**Search among crystals of space group P3m1 for a given effective electron mass**

This search looks for an effective electron mass of 0.225 mₑ, within 0.020 mₑ, among 11 crystals of space group P3m1. Each candidate is calculated in turn, using PBEsol in GPAW. Earlier calculations give the minimum direct gap of every candidate. The values are listed below.

| candidate | minimum direct gap (eV) |
|---|---|
| MgCd3SeS3 | 1.00 |
| Zn5PbSe6 | 1.06 |
| Sr3GeTe | 0.42 |
| SrAlSnH | 1.22 |
| NaAgBr2 | 1.55 |
| CuAgBr2 | 0.34 |
| CdPbTeS | 1.03 |
| La2LuYO6 | 4.16 |
| AlB2PN2 | 1.20 |
| LiAgB2H8 | 3.46 |
| CuAgBrCl | 0.31 |

The search relies on a rule for crystals of space group P3m1. From earlier results, those with a larger minimum direct gap mostly show a larger effective electron mass. Candidate 1 is LiAgB2H8, with a result of 0.669 mₑ. This is too high. So a crystal with a smaller minimum direct gap is next: NaAgBr2, with 1.55 eV. It gives 0.265 mₑ. A straight line through the last two results points to a minimum direct gap of about 1.36 eV. So SrAlSnH, with 1.22 eV, is next. This gives 0.215 mₑ. This crystal meets the target of 0.225 mₑ. The search ends here.